The strain along [11-20] under uniaxial stress at which SiGe11 (P3m1) attains a transverse strain of −0.27 %, within 0.03 %, is sought through calculations with Tersoff in LAMMPS. The runs are restricted to -1.5, -0.75, +0.75 and +1.5 %.

The search starts at +0.75 %, with −0.14 %. The value so far is too high. Since a crystal that is stretched in one direction usually shrinks across it, the next run uses +1.5 %, which gives −0.27 %. The target of −0.27 % is thus met within the tolerance.